At what share of Al replaced by B does the density of Al6P5N (P31m) come to 2.48 g/cm³, within 0.03 g/cm³? Calculations with PET-MAD-S 1.6 in UPET provide the answer. I could run the calculations only at the following settings: 0, 33.3, 66.7, 83.3 and 100 %.

I began at 66.7 %, which gave 2.88 g/cm³. The value was too high. Since one run alone does not indicate the direction, a second run followed at 100 %, giving 3.04 g/cm³. The change went the wrong way. A run at 33.3 %, in the opposite direction, gave 2.67 g/cm³. That step moved toward the target without reaching it. The next run, further on at 0 %, gave 2.48 g/cm³. Since this value lies within the tolerance, no further runs were needed, and the search took four runs in total.